This section searches 10 crystals that contain germanium for a maximum zone-centre phonon frequency without LO shift of 445.7 cm⁻¹, within 20.0 cm⁻¹. Each candidate is calculated in turn with GFN1-xTB in tblite.

For each candidate, the volume per atom is already known from previous calculations. The table collects these values.

| candidate | structure | volume per atom (Å³) |
|---|---|---|
| SiGeSn2 | P-4m2 | 27.9 |
| Si5Ge5PbC | Cm | 21.9 |
| Co4Si3Ge | R3 | 11.6 |
| Ge5C3 | Amm2 | 15.7 |
| Si2Ge | I-4m2 | 22.7 |
| Si2Ge7Sn3 | Cm | 25.7 |
| Ge7Pb | P3m1 | 26.2 |
| GeSn9 | R3m | 33.1 |
| Ge3C | P2_1/m | 18.6 |
| Si4Ge3Sn5 | P3m1 | 27.1 |

The choice of candidates is guided by earlier results. For crystals that contain germanium, those with a larger volume per atom mostly have a lower maximum zone-centre phonon frequency without LO shift.

The first candidate is GeSn9. Its maximum zone-centre phonon frequency without LO shift comes out as 225.8 cm⁻¹. Too low a value calls for a smaller volume per atom. The next candidate is Si2Ge7Sn3, at 25.7 Å³. The result is 328.5 cm⁻¹. A linear estimate gives about 17.3 Å³ for the volume per atom. Among the remaining crystals, Ge3C at 18.6 Å³ is nearest. It gives 565.8 cm⁻¹. By a straight line through the last two points, the target lies near a volume per atom of 22.2 Å³. Of the candidates left, Si5Ge5PbC is closest, with 21.9 Å³. It yields 735.2 cm⁻¹. The result for Si5Ge5PbC moved away from the target, against the rule of thumb. So the volume per atom is not all that counts. The search goes on. With the value above the target, Si2Ge is tried next for its larger volume per atom of 22.7 Å³. The result is 432.6 cm⁻¹. The target of 445.7 cm⁻¹ is reached within the tolerance. This crystal is the answer, found after five runs.